This record covers a search among 9 crystals of space group Cm that contain arsenic for a Young's modulus of 88.7 GPa within 2.0 GPa. The Young's modulus of each candidate was calculated individually, using PBEsol in the unnamed plane-wave code. From earlier calculations, the mean nearest-neighbour distance was available for every candidate:

```
candidate      mean nearest-neighbour distance (Å)
AlIn2BiAs2                                   2.576
Al2InSb2As                                   2.567
Al3SbAsP                                     2.435
Al3Ga3AsP5                                   2.367
Ga5AsP4                                      2.360
Zn3In3As2PTe3                                2.490
AlGa2In3As2P4                                2.444
B3SbAsP                                      2.022
Ga3SbAsP                                     2.421
```

Earlier results for crystals of space group Cm that contain arsenic showed that those with a larger mean nearest-neighbour distance mostly had a lower Young's modulus. This trend was used to choose the next candidate. The search started with Ga3SbAsP, which gave 102.2 GPa. To bring the value down, a larger mean nearest-neighbour distance was needed. AlGa2In3As2P4, at 2.444 Å, was calculated and returned 94.5 GPa. Since the value exceeded the target, Zn3In3As2PTe3 was chosen for its larger mean nearest-neighbour distance of 2.490 Å. The result was 65.7 GPa. The search ended without a match. Based on the results so far and the rule that guided the search, the wanted crystal was expected to have a mean nearest-neighbour distance between 2.444 Å and 2.490 Å, but none of the untried candidates fell in that range. The closest result was that of AlGa2In3As2P4, at 94.5 GPa.